The target is a lattice parameter a of 3.1595 Å for Mg3Al2O6 (R3m), with a tolerance of 0.0050 Å. We vary the pressure and compute each setting with PBE+D3 in SIESTA 5.4.2. We restrict the calculations to the settings 0, 4, 8 and 12 GPa, since the setup admits no others.

We start at 0 GPa and obtain 3.1699 Å.

The current value is too high. Since pressure usually shortens the lattice parameters, the search moves to 4 GPa, which gives 3.1431 Å. The search ends without a match. Settings 0 GPa and 4 GPa sit next to each other and their results enclose 3.1595 Å, yet both miss the tolerance. The nearer one is 0 GPa at 3.1699 Å. Interpolating linearly between them gives roughly 1.6 GPa.